**Finding the biaxial strain in the (001) plane that gives ZrSnPb2O6 (I4mm) a target density**

At which biaxial strain in the (001) plane does the density of ZrSnPb2O6 (I4mm) reach 8.251 g/cm³, within 0.007 g/cm³? We answer this with PBE calculations in VASP. We can only run the calculation at the following settings: -0.5, 0, +0.5 and +1 %.

We begin with 0 %, which gives 8.211 g/cm³. The value so far is too low. Since stretching a crystal usually lowers its density, the next run uses −0.5 %, which gives 8.256 g/cm³. Since this lies within the tolerance, we stop here.